### A search over crystals of space group P31m that contain oxygen for a given effective electron mass

Among 12 crystals of space group P31m that contain oxygen, one is sought with an effective electron mass of 0.271 mₑ, within 0.020 mₑ. Since each effective electron mass must be calculated with PBEsol in VASP 6.6.1, the candidates are taken one by one.

The band gap of each candidate is known from earlier calculations and is listed in the following table.

```
candidate    band gap (eV)
MgZn3Cd2O6            0.61
K3As5O9               2.93
Mg2Zn9SnO12           0.38
Mg5ZnO6               2.91
K3Nb3B2O12            2.35
Cs3As5O9              3.05
MgZn5O6               1.09
Rb3As5O9              2.96
Na6S5O                0.91
Mg2Zn3CdO6            1.19
LuY3Al2O9             3.88
Mg3Zn2CdO6            1.26
```

The choice is guided by earlier results for crystals of space group P31m that contain oxygen, which show that those with a larger band gap mostly have a larger effective electron mass. The first candidate is K3Nb3B2O12, and its effective electron mass comes out as 0.612 mₑ. The result exceeds the target. The next candidate therefore has a smaller band gap: Mg2Zn9SnO12 (0.38 eV), which gives 0.268 mₑ. This crystal is therefore the one that was sought, and the search ends here.